Goal: find the biaxial strain in the (001) plane at which the minimum direct gap of SnF4 (I4/mmm) is 3.39 eV, give or take 0.01 eV. The calculations are done with PBEsol in FLEUR. Before these calculations, all structures were relaxed with r2SCAN+D3(BJ). Runs can only be done at the following settings: -1.6, -0.8, 0, +0.8 and +1.6 %.

The first result, at +0.8 %, is 3.41 eV. That is too high, and from one run we cannot tell which way to go, so the second run is at 0 %. It gives 3.43 eV. A linear estimate based on the last two runs lands at about +1.60 %. The run at the nearest setting, +1.6 %, gives 3.39 eV. With that, the result is inside the tolerance and no further runs are needed.